This section describes a search for the pressure that brings the density of BaSrRu2O6 (Imm2) to 7.36 g/cm³, within a tolerance of 0.03 g/cm³. All runs used PBEsol in SIESTA. Runs could be performed only at 0, 5, 10 and 20 GPa.

Starting at 0 GPa, we obtain 7.00 g/cm³. At this point the value is too low. It is known that pressure raises the density. Following this, we chose 5 GPa, which gives 7.18 g/cm³. The linear estimate based on the last two runs is about 10.0 GPa. At 10 GPa, the nearest setting available, the result is 7.35 g/cm³. This is within the tolerance, so the search is complete.

All of the runs described in this section are summarized below, in the sequence in which they were performed.

<table>
<tr><th>pressure (GPa)</th><th>density (g/cm³)</th></tr>
<tr><td>0</td><td>7.00</td></tr>
<tr><td>5</td><td>7.18</td></tr>
<tr><td>10</td><td>7.35</td></tr>
</table>